**Crystals of space group F-43m: selection by maximum zone-centre phonon frequency without LO shift**

A search was made among 10 crystals of space group F-43m for a maximum zone-centre phonon frequency without LO shift of 1794 cm⁻¹, within 60 cm⁻¹, with each candidate calculated in turn using PBEsol in VASP. The table below gives the mean nearest-neighbour distance of every candidate, as known from previous calculations.

```
candidate,mean nearest-neighbour distance (Å)
AlCu2Mo,2.584
KCaZrNbO6,2.161
Ag2HgGe,2.886
SrMgFeH6,1.775
Li2GaIr,2.562
LiAlPtSn,2.749
KBaNbPbO6,2.185
CsNaMnH6,1.935
LuAlNiRe,2.715
BaCaMgTeO6,2.117
```

In earlier results for crystals of space group F-43m, crystals whose mean nearest-neighbour distance was larger mostly had a lower maximum zone-centre phonon frequency without LO shift. Candidates were chosen with this in mind.

The first candidate was Ag2HgGe, whose maximum zone-centre phonon frequency without LO shift came out as 112 cm⁻¹. As the value fell short of the target, the next candidate was SrMgFeH6, whose mean nearest-neighbour distance was smaller at 1.775 Å. The result was 1755 cm⁻¹. This crystal satisfied the requirement of 1794 cm⁻¹, and the search closed after two runs.